Finding the right biaxial strain in the (001) plane for a chosen Fermi velocity in In (I4/mmm)

The aim is to find the biaxial strain in the (001) plane that gives In (I4/mmm) a Fermi velocity of 14.835 ×10⁵ m/s, within 0.010 ×10⁵ m/s. This is worked out with a series of calculations using PBEsol+SOC in GPAW. The atomic positions and cell shapes come from an earlier relaxation with PBEsol. Results can be obtained for 0, +0.5, +1 and +1.5 % and nothing in between.

At 0 %, the first calculation comes out at 15.040 ×10⁵ m/s. The opening run sat at one end of the range of settings, and its value was too high. With only one direction left to explore, we move to +0.5 %, which produces 14.980 ×10⁵ m/s.

The linear estimate from the last two runs is about +1.71 %. The nearest setting to that is +1.5 %, and the run there gives 14.830 ×10⁵ m/s. This meets the target of 14.835 ×10⁵ m/s within the tolerance, so no further runs are needed. In all, the search took three runs.